Finding a target density among crystals that contain tungsten

This section describes a search among 14 crystals that contain tungsten for a density of 18.2 g/cm³, allowing 0.4 g/cm³. Candidates are calculated one at a time with PBE in VASP.

The table below gives the mean atomic mass of each candidate, which is known beforehand.

| candidate | structure | mean atomic mass (u) |
|---|---|---|
| WSiO5 | I4mm | 41.70 |
| ZrHfTi3W3Si8 | Pmm2 | 74.34 |
| VWGe4 | F222 | 87.55 |
| TaWMo2As2P2 | Pm | 96.06 |
| HfTi2WC4 | C2/m | 63.26 |
| Ti2NbWO8 | Imm2 | 41.71 |
| ZrWSi2O8 | Pm | 38.27 |
| CoNiW2 | Pmmm | 121.33 |
| TaCo6W | P-6m2 | 89.80 |
| GaW4S8 | F-43m | 81.66 |
| HfTa4WC6 | P3m1 | 96.52 |
| PdPtW6 | P4/mmm | 175.57 |
| ZrW2C3 | P-3m1 | 82.49 |
| FeWO4 | P2/c | 50.61 |

The search is guided by a trend seen in earlier results for crystals that contain tungsten, namely that those with a higher mean atomic mass mostly also have a higher density.

1. Starting with TaWMo2As2P2, we obtain a density of 10.1 g/cm³.
2. Too low. Following the rule of thumb, we move to a higher mean atomic mass and calculate PdPtW6 (175.57 u), which gives 18.4 g/cm³.

With this value inside the tolerance, the search is complete after two runs, and this crystal is the one sought.